### The in-plane stress of Ti4ZnSnN2 (P-6m2) as a function of biaxial strain in the (0001) plane: locating a target value

At what biaxial strain in the (0001) plane does the in-plane stress of Ti4ZnSnN2 (P-6m2) reach 1.3 GPa, to within 0.3 GPa? We answer this with LDA calculations in VASP. Since calculations could be done at -1, -0.5, +0.5 and +1 % only, the question must be answered among these values.

A first calculation at −0.5 % yields −1.5 GPa.
At present the result is too low. We know that more stretching needs more tensile stress, and this points towards +1 %. That setting gives 2.6 GPa.
From a straight line through the two latest points, the target should lie at roughly +0.52 %. A run at +0.5 %, the nearest setting to this, yields 1.4 GPa.
We have thus reached 1.3 GPa within the tolerance, and the search finishes here.